Among 10 gold-doped crystals, one with a change in volume per atom of 1.823 %, within 0.200 %, is sought. Candidates are calculated one at a time with PBE in the unnamed plane-wave code. Earlier calculations give the distance to the site's neighbours of each candidate:

| candidate | crystal structure | defect | mean distance to neighbours (Å) |
|---|---|---|---|
| Al2NiRu | Heusler | Au-doped, cell of 32 atoms | 2.6564 |
| Mg6InAg | P4/mmm | Au-doped, cell of 32 atoms | 3.0989 |
| FePt3 | P4/mmm | Au-doped, cell of 32 atoms | 2.7919 |
| Rb2MnS2 | Ibam | Au-doped, cell of 30 atoms | 2.7878 |
| Co3Ni2Si10 | C2/m | Au-doped, cell of 30 atoms | 2.5311 |
| SnPb2Se3 | P-3m1 | Au-doped, cell of 24 atoms | 2.9209 |
| Mg2AgPd | Cmmm | Au-doped, +1.2% biaxial strain in the (110) plane, cell of 32 atoms | 3.0654 |
| ZrTi2Pb3O9 | P4mm | Au-doped, cell of 30 atoms | 2.1710 |
| Ti2AlPt2P | R3m | Au-doped, cell of 24 atoms | 2.6485 |
| Zn2Al3InO8 | Cm | Au-doped, cell of 28 atoms | 2.2222 |

In earlier results for gold-doped crystals, distance to the site's neighbours and change in volume per atom mostly move in opposite directions, a larger distance to the site's neighbours coming with lower values of change in volume per atom. The next candidate is chosen accordingly.

Calculated first, Au-doped Mg6InAg gives -1.479 %.

The value is too low, so Au-doped Co3Ni2Si10 is tried next for its smaller distance to the site's neighbours of 2.5311 Å. It gives 3.464 %.

Linear estimate from the last two results: a distance to the site's neighbours of about 2.7196 Å. Next is Au-doped Al2NiRu, nearest at 2.6564 Å, giving 1.841 %.

This crystal is the one looked for, found after three runs.